The share of Sn replaced by Ge at which Sn2O3 (R-3) attains a reflectance at 589 nm of 17.44 %, within 0.20 %, is sought through calculations with rev-vdW-DF2 in VASP 6.6.1. Results are available solely for 0, 25, 50, 75 and 100 %.

Initially, at 100 %, the value is 15.12 %. Since the result at the extreme setting was already too low, the search continues on the one remaining side with 50 %, which gives 16.98 %. A further step, to 0 %, yields 18.29 %. By a straight line through the two latest runs, the target lies at about 32 %, so 25 % is next, giving 17.52 %. The target of 17.44 % is thus met within the tolerance.

All runs are summarized below in the order in which they were carried out.

| share replaced (%) | reflectance at 589 nm (%) |
|---|---|
| 100 | 15.12 |
| 50 | 16.98 |
| 0 | 18.29 |
| 25 | 17.52 |